## Finding the biaxial strain in the (001) plane that gives RbBr (rock salt) the wanted band gap

We want the biaxial strain in the (001) plane at which RbBr (rock salt) has a band gap of 4.176 eV, within 0.007 eV. The calculations for this are done with PBEsol in VASP 6.6.1. We can only run the calculations at the following settings: -1.6, -0.8, 0, +0.8 and +1.6 %. Values in between are not available.

The first run, at +1.6 %, gives 4.142 eV. Here is what we know so far: the first run used the end of the range, and its value is too low. The remaining settings all lie on one side of it. Trying +0.8 % next, we get 4.180 eV. This result is within the tolerance, and we are done after two runs. Between the runs, the value should pass 4.176 eV at about +0.884 %, if we interpolate.